Calculations with HSE06 in the unnamed code are used to find a biaxial strain in the (111) plane for Y2Ti2O7 (Fd-3m). At that setting, the minimum direct gap should equal 4.460 eV within 0.007 eV. The structures used here come from an earlier relaxation with r2SCAN. Calculations are available only at the following settings: -1.6, -0.8, 0, +0.8 and +1.6 %.

The search starts at -0.8 %, which gives 4.531 eV.

The value is too high, but one run gives no direction. A further run at -1.6 % is needed. It yields 4.549 eV.

The last two runs define a straight line. It meets the target at roughly +2.36 %. The closest setting available is +1.6 %, with a result of 4.446 eV.

A straight line through the two latest results suggests about +1.17 %. Since +0.8 % is the nearest setting, we run there. It gives 4.479 eV.

The settings +0.8 % and +1.6 % are neighbours, and the target of 4.460 eV lies between their results. Neither result is within the tolerance. The closest is +1.6 %, with 4.446 eV. A straight line between the two results reaches the target at about +1.26 %.